Search for a target band gap in a set of crystals that contain aluminium

The aim is to find, among 13 crystals that contain aluminium, a crystal whose band gap is 4.25 eV to within 0.10 eV. Candidates are calculated one after another using BLYP in SIESTA 5.4.2. The table below gives the known mean atomic mass for every candidate.

```
candidate               mean atomic mass (u)
ZrMn4Al8 (I4/mmm)                      40.53
TaMn4Al8 (I4/mmm)                      47.43
ZrAlW2C4 (C2/m)                        66.74
Sc4AlInN6 (C2/m)                       33.81
YAl2Ga4InN8 (Cm)                       40.54
YAlGa2N4 (Cmm2)                        38.92
AlInCu2O4 (P-3m1)                      41.61
AlGa2In3Cu6O12 (P-31m)                 45.17
ScAl3C3 (P6_3/mmc)                     23.13
GaAl3N4 (P-4m2)                        25.84
AlNi (CsCl type)                       42.84
AlN (rock salt)                        20.49
Ti2AlCuO6 (R3)                         28.23
```

Among crystals that contain aluminium, a higher mean atomic mass has in earlier results mostly gone together with a smaller band gap. The search makes use of this tendency. The first candidate is TaMn4Al8, with a band gap of 0.00 eV. The result is too low, so a crystal with a lower mean atomic mass is taken next: AlN, with a mean atomic mass of 20.49 u. It gives 4.27 eV. With this result inside the tolerance, the crystal is identified and the search stops.